Calculations with PBEsol in VASP are used to find the pressure that brings the mean nearest-neighbour distance of Cd4TeSeS2 (Pm) to 2.5457 Å within 0.0010 Å. Only the following settings can be evaluated: 0, 0.5, 1, 1.5 and 2 GPa.

A first calculation at 0 GPa yields 2.5746 Å. With the result too high, the next setting is chosen on the side indicated by physics: pressure usually brings the atoms closer together. The run at 0.5 GPa returns 2.5672 Å. A straight line through the last two runs reaches the target at about 1.95 GPa. The nearest available setting is 2 GPa, which gives 2.5462 Å. The result agrees with the target of 2.5457 Å within the tolerance, so no further runs are needed.